We search 10 crystals that contain niobium for a crystal with a density of states near the Fermi level of 0.39 states/eV per atom, accepting deviations up to 0.03 states/eV per atom. Each candidate is calculated separately with revPBE in FLEUR MaX-R8.1. As a preliminary step, the crystal structures had been relaxed with PBEsol, and these structures were then used unchanged. To guide the search, we use the mean atomic mass, which is known for each candidate and is shown below.

| candidate | structure | mean atomic mass (u) |
|---|---|---|
| NbRu | CsCl type | 97 |
| NbP | WC type | 62 |
| NbWMo2 | Heusler | 117 |
| Hf3NbN4 | Cmmm | 86 |
| NbWMo | P3m1 | 124 |
| Zr2NbCN2 | I4mm | 53 |
| Nb3Ir | Pm-3n | 118 |
| Ta2NbCN2 | P-6m2 | 82 |
| NbB | Cmcm | 52 |
| TiNbMo2 | Heusler | 83 |

In earlier results for crystals that contain niobium, those with a higher mean atomic mass have mostly shown a higher density of states near the Fermi level too, and the selection of candidates relies on this.

The search starts with NbP, whose density of states near the Fermi level is calculated to be 0.25 states/eV per atom. Because the last result is too low, we move to Ta2NbCN2, whose mean atomic mass of 82 u is higher. The calculation yields 0.39 states/eV per atom. With this value inside the tolerance, the crystal sought has been found, and the search ends after two runs.